This section describes a search among 11 films that contain magnesium for an electron affinity of 3.25 eV, allowing 0.05 eV. Candidates are calculated one at a time with HSE06 in VASP 6.6.1. The geometries entering these calculations come from an earlier relaxation with PBE. As a starting point, earlier calculations supply the band gap of each candidate, summarised below.

\begin{tabular}{lrrr}
\hline
candidate & crystal structure & film & band gap (eV) \\
\hline
MgPbSeS(11-20) & R3m & 6.1 Å & 1.40 \\
Mg2TeSe(10-10) & – & 7 Å, Se at the surface & 2.32 \\
MgZnSe2(10-10) & P6\_3mc & 3.6 Å & 3.53 \\
Mg2Sn2SbAs3(11-20) & – & 9 Å, Sb at the surface & 0.93 \\
Mg2Sn2TeSeC2(11-20) & – & 8 Å, Se at the surface & 0.29 \\
Mg6SiGe2(100) & Immm & 9.1 Å & 0.85 \\
LiMgH3(11-20) & R3c & 9.9 Å & 4.02 \\
MgPbO2(100) & P4/nmm & 9.6 Å & 2.30 \\
CaMgAl4Si4(11-20) & – & 8 Å, Mg at the surface & 0.53 \\
MgSiP2(010) & Pna2\_1 & 4.0 Å & 2.39 \\
MgZn2Te3(11-20) & P3m1 & 8.9 Å & 2.76 \\
\hline
\end{tabular}

The search is guided by a trend seen in earlier results for films that contain magnesium, namely that those with a larger band gap mostly have a smaller electron affinity.

The first candidate is Mg2Sn2TeSeC2(11-20). Its electron affinity is 4.55 eV. Since the value is too high, we choose MgSiP2(010), which has a larger band gap of 2.39 eV. The calculation yields 4.02 eV. The result lies above the target, and we therefore turn to a crystal with a larger band gap: LiMgH3(11-20), whose band gap is 4.02 eV. It gives 2.08 eV. A straight line through the last two results puts the target at a band gap of about 3.04 eV. Of the candidates left, MgZn2Te3(11-20) comes nearest, at 2.76 eV, and it gives 3.22 eV. After four runs, MgZn2Te3(11-20) gives 3.22 eV, close enough to 3.25 eV to end the search.